Given 12 crystals that contain silicon, we look for one whose minimum direct gap equals 0.779 eV within 0.100 eV, calculating candidates one by one with PBE+D3(BJ) in CP2K 2026.2. These calculations start from structures relaxed with PBE. Known values of the mean atomic mass for the candidates are as follows.

<table>
<tr><th>candidate</th><th>structure</th><th>mean atomic mass (u)</th></tr>
<tr><td>Si5GeN8</td><td>I-4</td><td>23.22</td></tr>
<tr><td>SiGe2SnO8</td><td>Pmmm</td><td>35.00</td></tr>
<tr><td>SiPbC2</td><td>P3m1</td><td>64.83</td></tr>
<tr><td>SiGeO4</td><td>P2/c</td><td>27.45</td></tr>
<tr><td>Si4GeC5</td><td>I-4m2</td><td>24.50</td></tr>
<tr><td>MgSiO3</td><td>C2/m</td><td>20.08</td></tr>
<tr><td>MgSiN2</td><td>Pna2_1</td><td>20.10</td></tr>
<tr><td>Si3Ge3N8</td><td>Imm2</td><td>29.59</td></tr>
<tr><td>SiGe3O8</td><td>P2/m</td><td>31.16</td></tr>
<tr><td>Si5GeN8</td><td>Pm</td><td>23.22</td></tr>
<tr><td>Si2GeN4</td><td>P2_1/m</td><td>26.40</td></tr>
<tr><td>SiC</td><td>P3m1</td><td>20.05</td></tr>
</table>

Among crystals that contain silicon, a higher mean atomic mass mostly goes with a smaller minimum direct gap, according to earlier results. The search uses this rule.

The first candidate is Si2GeN4. Its minimum direct gap comes out as 3.863 eV. The result exceeds the target. We therefore choose SiPbC2, whose mean atomic mass is higher (64.83 u), and obtain 0.756 eV. This is the required crystal. The search took two runs.